The 8 crystals of space group I-4 considered here are calculated one at a time with PBE in VASP 6.6.1, until one gives a minimum direct gap of 2.5 eV within 0.1 eV.

The following table gives the known mean atomic mass of every candidate.

| candidate | mean atomic mass (u) |
|---|---|
| CaTiSnPbO6 | 50.98 |
| La4ZnHgSe8 | 103.81 |
| ZrSi2GeO8 | 29.00 |
| BaSrSnPbO6 | 64.69 |
| HfSi5N8 | 30.78 |
| LiYZrHfO6 | 46.16 |
| ZrHfGeSnO8 | 49.09 |
| ZnIn2S4 | 60.47 |

For crystals of space group I-4, earlier calculations indicate that the minimum direct gap is mostly smaller where the mean atomic mass is higher. The selection of candidates follows this trend.

The first candidate is HfSi5N8, with a minimum direct gap of 3.4 eV. With the result above the target, ZrHfGeSnO8 follows, having a mean atomic mass of 49.09 u, which is higher. Its result is 3.4 eV. The value lies above the target, so BaSrSnPbO6, whose mean atomic mass of 64.69 u is higher, is calculated next, giving 0.5 eV. From the last two results, a linear estimate suggests a mean atomic mass of about 53.93 u. The remaining candidate nearest to this is CaTiSnPbO6 (50.98 u), giving 2.5 eV. That result is within the tolerance, and this crystal is therefore the one sought.